Among 9 crystals of four elements, a mean nearest-neighbour distance of 2.48 Å (tolerance 0.03 Å) is sought. Each candidate is calculated in turn with PBE using VASP 6.6.1. The table below lists the mean atomic mass already known for each candidate.

```
candidate,mean atomic mass (u)
VWSi2C4 (P3m1),42.4
LiNbSO (Pmm2),37.0
CoNiRuGe6 (P3m1),72.7
ZrTaNb2Si8 (C222),56.9
Al6SbAs4P (Cm),51.2
LiGaTeS (P3m1),59.1
Zr3Hf3RuN7 (I4mm),72.0
NaYZnN2 (I4mm),41.1
K2NaInAs2 (Ibam),61.0
```

The choice follows a trend seen in earlier results for crystals of four elements: where the mean atomic mass is higher, the mean nearest-neighbour distance is mostly larger. Starting with VWSi2C4 gives a mean nearest-neighbour distance of 1.93 Å. The result falls short of the target. Next is a crystal with a higher mean atomic mass, K2NaInAs2 (61.0 u), which gives 3.03 Å. Linear estimate: mean atomic mass about 51.7 u. Nearest remaining candidate: Al6SbAs4P, at 51.2 u. Result: 2.46 Å. This is the crystal sought, and the search ends.